The task was to find the biaxial strain in the (001) plane that brought the density of Ga5InN6 (Cm) to 6.43 g/cm³, within 0.01 g/cm³. Calculations were done with PBEsol in Quantum ESPRESSO. Runs were possible only at -1.5, -1, -0.5 and 0 %.

At −0.5 %, the first result was 6.36 g/cm³.

Because stretching a crystal usually lowers its density, and the value so far was too low, we moved to −1.5 %. It gave 6.43 g/cm³.

That result lay close enough to the target of 6.43 g/cm³, so no further runs were made.